Identifying a crystal with a specified band gap among crystals of space group P2_1/c

We looked for a band gap of 1.500 eV, within 0.100 eV, among 12 crystals of space group P2_1/c. One candidate at a time was calculated with mBJ in VASP. All structures were first relaxed with PBEsol, a method other than the one used here. The candidates and their known mean atomic mass are listed below.

```
candidate  mean atomic mass (u)
PbSe2O5                      56
ZrO2                         41
CsHSO4                       33
PbPS3                        67
HfSnO4                       60
ZnCdSe4                      82
ZrHfO4                       56
PbTe2O5                      68
ZrSe2                        83
TiO2                         27
ZrTiPb2O6                    65
HfTiPb2O6                    74
```

In earlier results for crystals of space group P2_1/c, crystals whose mean atomic mass is higher mostly have a smaller band gap. We rely on this trend when selecting candidates.

The first candidate was PbTe2O5, with a band gap of 3.433 eV. The last result exceeded the target. We therefore moved to a higher mean atomic mass and calculated ZrSe2 (83 u), obtaining 0.605 eV. The value was too low. The next candidate, HfTiPb2O6, has a lower mean atomic mass of 74 u, and it gave 2.019 eV. Drawing a straight line through the last two results gives a mean atomic mass of about 77 u for the target. We chose ZnCdSe4, at 82 u, and obtained 1.539 eV. It is therefore the crystal that was looked for. The search required four runs.